Which of 15 crystals of three elements has a minimum direct gap of 2.0 eV within 0.2 eV is determined by LDA calculations in Quantum ESPRESSO 7.5, one candidate at a time. The underlying structures come from a prior relaxation with PBE. Each candidate's mean atomic mass is already available, as listed below.

```
candidate  structure  mean atomic mass (u)
CaPbF4          R-3m                 53.88
Hf3Ge3N8         P-6                 61.82
Si2N2O        Cmc2_1                 20.04
ZnGeO2        Pmn2_1                 42.50
AlTlCl4       I4/mcm                 62.19
Al2Ga3As5      I-4m2                 63.77
CaCO3           Pnma                 20.02
Si4SnC5        I-4m2                 29.11
ZrHfO4          Pban                 55.62
LaSbO3        P2_1/m                 61.73
Ga5InN6           R3                 45.62
Cs2BaSi4        Ima2                 73.64
K2PtC2         P-3m1                 59.46
LiScF4          R-3m                 21.31
GaAlN2        Pmn2_1                 31.18
```

Earlier results for crystals of three elements show that those with a higher mean atomic mass mostly have a smaller minimum direct gap, which guides the choice.

1. The first candidate is Al2Ga3As5, with a minimum direct gap of 0.5 eV.
2. To raise the result, Ga5InN6 is chosen for its lower mean atomic mass of 45.62 u. It gives 1.2 eV.
3. Linear estimation from the last two results suggests a mean atomic mass near 24.88 u. Among the remaining crystals, LiScF4 with 21.31 u is closest and gives 5.8 eV.
4. The last two results, joined by a straight line, point to a mean atomic mass of about 41.39 u. The nearest candidate left is ZnGeO2 (42.50 u), which gives 1.9 eV.

With the target of 2.0 eV met within tolerance, this crystal ends the search. In total, four runs were made.